At what pressure does TaNbN2 (Pmmn) arrive at a lattice parameter b of 4.366 Å, give or take 0.002 Å? The search below answers this with PBE calculations in VASP 6.6.1. Because runs can only be performed at 0, 2.5, 5 and 10 GPa, the question comes down to choosing among these settings.

The search begins at 5 GPa, where the result is 4.345 Å.

It is known that pressure usually shortens the lattice parameters. Since the value found so far is too low, the search shifts accordingly to 2.5 GPa, where the result is 4.354 Å.

On a linear estimate, the target lies at about −0.8 GPa. The nearest setting that can be used is 0 GPa, and it gives 4.365 Å.

This is within the tolerance of the target value, so no further runs are needed.